The aim is to find, among 13 crystals of space group R3m, a crystal whose density is 6.3 g/cm³ to within 0.2 g/cm³. Each candidate is calculated in turn with MACE-MPA-0 using MACE. Below are the candidates together with their mean atomic mass, which is known already.

```json
[
  {"candidate": "CeO", "mean atomic mass (u)": 78},
  {"candidate": "AlSbP2", "mean atomic mass (u)": 53},
  {"candidate": "ScGaO3", "mean atomic mass (u)": 33},
  {"candidate": "Hg2Pb2SeS3", "mean atomic mass (u)": 124},
  {"candidate": "Mg2Zn3O5", "mean atomic mass (u)": 32},
  {"candidate": "ScAlO3", "mean atomic mass (u)": 24},
  {"candidate": "LiFe6SiGe3", "mean atomic mass (u)": 53},
  {"candidate": "Mg2Zn2HgO5", "mean atomic mass (u)": 46},
  {"candidate": "Li4MgRh2Pb", "mean atomic mass (u)": 58},
  {"candidate": "MgO", "mean atomic mass (u)": 20},
  {"candidate": "Si8GeSn", "mean atomic mass (u)": 42},
  {"candidate": "AlGaAsP", "mean atomic mass (u)": 51},
  {"candidate": "Co2NiCu2", "mean atomic mass (u)": 61}
]
```

For crystals of space group R3m, earlier results show that the density is mostly higher where the mean atomic mass is higher, so the search follows that trend. The first candidate is AlGaAsP, and its density comes out at 3.8 g/cm³. As the result lies below the target, the search continues with CeO, where the mean atomic mass is higher at 78 u, and obtains 6.5 g/cm³. This is the one we were after, which ends the search after two runs.